**Screening crystals of space group Pm by maximum zone-centre phonon frequency without LO shift**

The task was to find, among 13 crystals of space group Pm, one whose maximum zone-centre phonon frequency without LO shift was 703.3 cm⁻¹ within 20.0 cm⁻¹. Candidates were calculated one at a time with PET-OMat-S in UPET 0.3.1. The mean atomic mass was already known for each candidate and is listed below.

```
candidate,mean atomic mass (u)
CoNi6PtSi8,52
PtRuSiGe,99
PdPt3Ge4,123
TiNi2PdSi4,48
AlNi2Cu3,56
Ni3PdSi2Sn2,72
Co3NiSi3Ge,49
Fe2Ni3Pd3,76
Cu5Au3Sn8,116
ZnAl2SnN4,37
HfRuN,98
Ti3Al2Ni3,47
HfSn2N4,67
```

Earlier results for crystals of space group Pm showed that those with a higher mean atomic mass mostly had a lower maximum zone-centre phonon frequency without LO shift, and this guided the choice. We started with Ti3Al2Ni3, which gave 390.8 cm⁻¹. This was too low, so the next candidate had a lower mean atomic mass: ZnAl2SnN4, at 37 u. It gave 713.2 cm⁻¹. It met the target of 703.3 cm⁻¹, so no further crystals were examined.